The biaxial strain in the (10-10) plane is varied for Ru (hcp). The aim is a volume per atom of 13.819 Å³, with a tolerance of 0.030 Å³. LAMMPS computes each run with EAM. The available settings are 0, +0.75, +1.5 and +2.25 %. No others can be used.

First run: at 0 %, the value is 13.581 Å³. The value so far is too low. We know that stretching a crystal usually gives it more volume. The next setting is therefore +1.5 %. It gives 14.085 Å³. The linear estimate from the last two runs is about +0.71 %. We run the nearest setting, +0.75 %. The result is 13.827 Å³. This is close enough. The search is complete after three runs.